The target is a band gap of 2.45 eV for SiS2 (I-42d), to within 0.01 eV. Runs with PBE+D3(BJ) in GPAW 26.7.0 at different values of the thickness of a film with (110) faces are used to locate it. Structural relaxation had been done separately, with PBE, prior to the calculations reported here. The calculations are restricted to the following settings: 6, 8, 10 and 12 Å.

Starting at 6 Å, we obtain 2.27 eV.

The starting setting was at one end of the range, and the value it produced is too low. This leaves only settings on one side to try. We therefore continue with 10 Å, which yields 2.45 eV. After two runs, the setting 10 Å gives 2.45 eV and satisfies the target.